Using HSE06@PBE in GPAW 26.7.0, I searched 11 crystals of space group Pmm2 that contain phosphorus for a minimum direct gap of 1.72 eV, within 0.05 eV, one calculation at a time. I used crystal structures that had already been relaxed with PBEsol. The mean atomic mass is already known for all candidates, as listed here:

```
candidate,mean atomic mass (u)
BPC2,16.45
LaAlAsP,67.95
Al2In4As3P3,69.24
Al5InP6,36.30
AlGa3P4,45.01
Ca3SbP,54.59
Ga2In2AsP3,67.12
Ga3As2P,65.00
GaIn3P4,67.26
Ga5InP6,54.11
Ga4SbAsP2,67.19
```

For crystals of space group Pmm2 that contain phosphorus, earlier results show a clear tendency: a higher mean atomic mass mostly comes with a smaller minimum direct gap. I let this guide the choice.

The first candidate is Al5InP6, and its minimum direct gap comes out as 2.13 eV.

The result is above the target, so I picked Ga5InP6, whose mean atomic mass is higher at 54.11 u. It gives 2.21 eV.

The result for Ga5InP6 moved away from the target, against the rule of thumb, so the mean atomic mass is not all that counts. I carried on with the search. Since the value is too high, I chose Al2In4As3P3, with a mean atomic mass of 69.24 u, which is higher. The result is 1.38 eV.

A straight line through the last two results puts the target at a mean atomic mass of about 63.04 u. Of the remaining candidates, Ga3As2P comes nearest (65.00 u), and it gives 1.74 eV.

So this is the crystal the search was meant to find.